A screen of films that contain gallium by electron affinity

Which of 13 films that contain gallium had an electron affinity of 4.21 eV, within 0.04 eV? The electron affinity was calculated for one candidate at a time with HSE06 in VASP. The atomic positions and cells came from an earlier relaxation with PBEsol.

Earlier calculations had already given the band gap of each candidate, as listed below.

| candidate | crystal structure | film | band gap (eV) |
|---|---|---|---|
| Ga3SbAs2(100) | I-4m2 | 8.2 Å | 1.364 |
| Al4GaSb5(11-20) | R3m | 8.7 Å | 1.245 |
| GaIn2As2P(11-20) | P3m1 | 8.3 Å | 1.821 |
| GaSb(11-20) | wurtzite | 8.6 Å | 1.495 |
| LiGaO2(100) | Pna2_1 | 8.1 Å | 3.592 |
| Al3GaSb3P(010) | Cm | 10.6 Å | 1.096 |
| AlGa2In2P5(010) | Imm2 | 7.9 Å | 1.808 |
| Al2GaP3(11-20) | P3m1 | 7.7 Å | 2.035 |
| Ga2InSb3(100) | Imm2 | 4.4 Å | 1.674 |
| Al4GaSb2P3(11-20) | R3m | 8.1 Å | 1.464 |
| GaAlAs2(11-20) | R3m | 10.1 Å | 1.364 |
| ScGaN2(11-20) | P3m1 | 10.1 Å | 2.996 |
| Al2GaSbAs2(11-20) | P3m1 | 8.3 Å | 1.494 |

Earlier results for films that contain gallium showed that those with a larger band gap mostly had a smaller electron affinity, and this guided the choice.

LiGaO2(100) was calculated first. Its electron affinity came to 3.24 eV. Too low, and the search moved to a smaller band gap, choosing GaIn2As2P(11-20) (1.821 eV), which gave 3.62 eV. The result fell short, so a crystal with a smaller band gap came next. Al3GaSb3P(010), at 1.096 eV, gave 4.21 eV. This was the crystal in question, since its value lay within the tolerance of the target.